At what biaxial strain in the (0001) plane does the volume per atom of NbP (WC type) reach 15.76 Å³, to within 0.01 Å³? This is answered with a series of PBEsol calculations in VASP. Only the settings 0, +0.5, +1 and +1.5 % are available for runs in this workflow.

Starting at 0 % gives a value of 15.56 Å³. At this point the result is too low. It is known that stretching a crystal usually gives it more volume, so the search moves to +1 %, obtaining 15.76 Å³. The result is close enough to 15.76 Å³, and the search stops here after two runs.